This search looked among 11 crystals that contain scandium for one with a mean nearest-neighbour distance of 1.864 Å, within 0.030 Å, calculating one candidate after another with rSCAN in VASP.

Each candidate's mean atomic mass, known beforehand, is given in the table below.

```
candidate    structure  mean atomic mass (u)
Sc2GaInN4        I-4m2                 41.31
Sc2GeTe2Se2       R-3m                 82.24
Sc3HfN4          Pm-3m                 46.17
Sc2AlN3          P-3m1                 26.49
MgSc2C2          P-3m1                 27.65
Mg2ScSe3F        P-6m2                 49.93
ScRe2SiC          Cmcm                 91.49
Sc2InBN4         I-4m2                 33.95
LaSc6InN8         C2/m                 39.72
Sc3Al2BN6         P3m1                 23.64
ScTa2AlO8           P2                 46.82
```

For crystals that contain scandium, a higher mean atomic mass had mostly gone with a larger mean nearest-neighbour distance in earlier results, and this was used to decide which candidate to try.

1. The search began with Mg2ScSe3F, which gave 2.559 Å.
2. The value was above the target. A lower mean atomic mass was needed, and Sc3Al2BN6, at 23.64 u, gave 1.866 Å.

Its result matched 1.864 Å within the tolerance, which made it the crystal looked for.